Searching films with (001) faces that contain platinum for a target density of states near the Fermi level

Using PBEsol in the unnamed code, we calculate the density of states near the Fermi level of 11 films with (001) faces that contain platinum one after the other until one of them comes within 0.1 states/eV per atom of 1.6 states/eV per atom. Earlier calculations provide the mean nearest-neighbour distance of every candidate, as summarized in the following table.

```
candidate        crystal structure                     film  mean nearest-neighbour distance (Å)
CoPtRh2(001)                     –   8 Å, Pt at the surface                                 2.51
PdPtSiGe(001)               P2_1/m                   18.2 Å                                 2.43
V8Pd5Pt5(001)                    –   7 Å, Pt at the surface                                 2.52
PtIrSi2(001)                P2_1/m                   12.1 Å                                 2.39
Ni4Pd2Pt3(001)                   –  12 Å, Pd at the surface                                 2.56
Ni4Cu2Pt3(001)                   –  12 Å, Cu at the surface                                 2.53
Co3Ni2Pt(001)             I4_1/amd                    5.3 Å                                 2.50
Pt4SiGe2Sn(001)                  –  11 Å, Sn at the surface                                 2.46
Co2Ni2CuPt(001)                  –  10 Å, Cu at the surface                                 2.48
Cu4Pt(001)                    Immm                   19.5 Å                                 2.50
PtSn4(001)                    Ccce                    6.4 Å                                 2.64
```

In films with (001) faces that contain platinum, as earlier results show, the density of states near the Fermi level is mostly higher when the mean nearest-neighbour distance is larger. This served as our guide in the search. The first candidate is Ni4Cu2Pt3(001), and its density of states near the Fermi level comes out as 1.3 states/eV per atom. Since the value is too low, the next choice is Ni4Pd2Pt3(001), with a larger mean nearest-neighbour distance of 2.56 Å. Its result is 1.5 states/eV per atom. That matches the target of 1.6 states/eV per atom, and the search stops after two runs.